Calculations with PBE in the unnamed plane-wave code are used to find a suitable biaxial strain in the (0001) plane for Si3Ge3N8 (P-6). The target is an in-plane stress of 6.3 GPa. The tolerance is 0.8 GPa. Runs are possible only at the following settings: -2, -1, +1 and +2 %.

The starting setting is +2 %. The calculated value there is 8.6 GPa.
The current value is too high. It is known that more stretching needs more tensile stress. The search therefore moves to −1 %, which gives −4.6 GPa.
One result at −1 % and one at +2 % lie on either side of the target. A run at +1 % falls between these settings. Its result is 4.4 GPa.
The search ends without a match. The settings +1 % and +2 % are adjacent, and their results bracket the target of 6.3 GPa. Neither is close enough. The nearest result is 4.4 GPa, from +1 %. Interpolating linearly between them gives about +1.5 %.